# Finding a crystal of the right formation energy among crystals of the CsCl type

We search 8 crystals of the CsCl type for a formation energy of −1.65 eV/atom, within 0.07 eV/atom, calculating one candidate at a time with PW91 in GPAW 26.7.0.

Earlier calculations provide the mean nearest-neighbour distance for each of the candidates, which we collect in the table below.

```
candidate	mean nearest-neighbour distance (Å)
TlI	3.691
CsI	4.033
FeCo	2.467
KI	3.751
SiPb	3.153
CoPt	2.614
RbI	3.879
CoSi	2.421
```

For crystals of the CsCl type, earlier results indicate that the mean nearest-neighbour distance and the formation energy mostly move in opposite directions, with a larger mean nearest-neighbour distance going with a lower formation energy. We let this guide the search. The first candidate is CoPt, whose formation energy comes out at 0.10 eV/atom. Since the result is above the target, we turn to a crystal with a larger mean nearest-neighbour distance, namely CsI (4.033 Å). It gives −1.68 eV/atom. This is the crystal we were looking for, so the search ends here after two runs.